### Screening crystals that contain oxygen for a target transverse speed of sound

Among 8 crystals that contain oxygen, we look for one with a transverse speed of sound of 4.139 km/s, within 0.070 km/s. The transverse speed of sound is calculated with SevenNet-0 in SevenNet for one candidate after another. We start from values of volume per atom that were already calculated for every candidate:

```
candidate	structure	volume per atom (Å³)
SrLaTiAlO6	F-43m	11.6
Li2Ga2S3O	Pc	17.9
MgCo3O4	Cm	12.3
Nb2IrRuO8	Cmmm	11.6
SiGeSn2O8	I-4	10.5
K2SiSnCO7	P2_1/m	16.2
Na6Li2HfO6	P1	12.5
ScHO2	Pnma	10.1
```

We let earlier results for crystals that contain oxygen guide the choice. In those, a larger volume per atom mostly came with a lower transverse speed of sound.

1. Our first candidate, Nb2IrRuO8, has a transverse speed of sound of 2.855 km/s.
2. Too low, then, and so the next candidate should have a smaller volume per atom. We take ScHO2 (10.1 Å³) and find 4.087 km/s.

This value is within the tolerance, so this crystal is the one we wanted.